Picking a crystal from crystals of space group P4/mmm by its magnetocrystalline anisotropy per volume

Target: a magnetocrystalline anisotropy per volume of 0.407 MJ/m³, with a tolerance of 0.080 MJ/m³. Candidates: 14 crystals of space group P4/mmm. Each is calculated in turn with PBEsol in GPAW.

The table below lists the orbital moment of the most magnetic element for each candidate, taken from earlier calculations.

```
candidate   orbital moment of the most magnetic element (μB)
Fe2CoNi4Pd                                              0.07
Co2NiPt                                                 0.10
GaCo4Ni3                                                0.10
Sc2InCo                                                 0.04
TaNbFe6                                                 0.05
Ti2Al5Co                                                0.05
MnFe2Co                                                 0.06
Mn2AlCo4Ge                                              0.03
Mn2Al3Co                                                0.04
Sc2GaCo                                                 0.04
Mn4Al5Co                                                0.04
Mn6AlGa                                                 0.01
Sc2CoPb                                                 0.04
FeNi2Pd                                                 0.07
```

Earlier results for crystals of space group P4/mmm show that those with a higher orbital moment of the most magnetic element mostly have a higher magnetocrystalline anisotropy per volume. We use this to guide the choice.

Candidate one: Sc2GaCo. Result: 0.015 MJ/m³. That's too low, so next is a crystal with a higher orbital moment of the most magnetic element: TaNbFe6, at 0.05 μB. It gives -0.194 MJ/m³. The result for TaNbFe6 moved away from the target, against the rule of thumb, so the orbital moment of the most magnetic element is not all that counts. The search goes on. Because the result is too low, MnFe2Co is calculated next. Its orbital moment of the most magnetic element of 0.06 μB is higher, and it yields 0.094 MJ/m³. Because the result is too low, Fe2CoNi4Pd is calculated next. Its orbital moment of the most magnetic element of 0.07 μB is higher, and it yields 0.352 MJ/m³. This is the crystal we were looking for, so the search ends here.